The question is which of 14 crystals that contain cobalt has a density of 8.833 g/cm³, within 0.100 g/cm³. I calculate the density for one candidate at a time with LDA in CP2K.

The mean atomic mass is already known for each candidate:

| candidate | mean atomic mass (u) |
|---|---|
| Co3Ni2Si10 (C2/m) | 38 |
| CoNiSi2Sb2 (R3m) | 70 |
| CoNi3Si2 (P2_1/m) | 49 |
| AlCoO3 (R-3) | 27 |
| CoNiMo2 (Pmmm) | 77 |
| CoB (Pnma) | 35 |
| ZrCo6Si3Ge3 (P-6m2) | 57 |
| Mg2Co3Ni3C2 (P-4m2) | 43 |
| CoAsO3 (P4mm) | 36 |
| AlCo2Si2 (P-3m1) | 40 |
| Al2CoNi (P4/mmm) | 43 |
| Co2NiGe6 (P-3m1) | 68 |
| AlCoAg2 (P3m1) | 75 |
| MnCoS (half-Heusler) | 49 |

Among crystals that contain cobalt, a higher mean atomic mass has mostly gone with a higher density in earlier results. I let this guide my choice. My first calculation is for Mg2Co3Ni3C2. It gives 6.883 g/cm³. Since the result falls short of the target, I choose Co2NiGe6, with a higher mean atomic mass of 68 u. It yields 7.915 g/cm³. The last value is too low. I continue with CoNiMo2, whose mean atomic mass of 77 u is higher, and get 10.406 g/cm³. A straight line through the last two results puts the target at a mean atomic mass of about 71 u. Among the remaining candidates, CoNiSi2Sb2 comes nearest (70 u). It gives 7.053 g/cm³. The linear estimate points to a mean atomic mass of about 74 u. I take AlCoAg2, whose mean atomic mass of 75 u is nearest among the remaining ones, and get 8.797 g/cm³. With this crystal the target is met, and I end the search after five runs.